Task: find the strain along [001] under uniaxial stress that brings the volume per atom of Na4LiBr5 (I4/mmm) to 25.225 Å³. The result may deviate by 0.020 Å³. We compute with PET-MAD-S 1.6 in UPET 0.3.1. Only the following settings can be computed: -1, -0.5, 0, +0.5 and +1 %.

The search begins at +1 %. This gives 25.459 Å³. The value so far is too high. We know that stretching a crystal usually gives it more volume. The next setting is therefore 0 %. It gives 25.298 Å³. Draw a straight line through the last two points. It meets the target near -0.45 %. At -0.5 %, the closest setting, we get 25.226 Å³. This matches the target of 25.225 Å³ within the tolerance. The search ends after three runs.